At what biaxial strain in its plane does the minimum direct gap of AlCl3 (single layer) reach 9.16 eV, to within 0.01 eV? We answer this with calculations using GLLB-SC in GPAW. The crystal structures used here had been relaxed beforehand with r2SCAN. The choice is restricted to -1, 0, +1 and +2 %, since these are the only settings at which a run can be made.

We begin at 0 % and obtain 9.22 eV.

Too high, then. One point says nothing about direction, so we add a run at +1 % and obtain 9.24 eV.

Wrong direction, then. At -1 %, on the other side, the result is 9.16 eV.

This result lies within the tolerance, which completes the search.

To keep track of the procedure, the table below shows every run in turn, from the first to the last.

| strain (%) | minimum direct gap (eV) |
|---|---|
| 0 | 9.22 |
| 1 | 9.24 |
| -1 | 9.16 |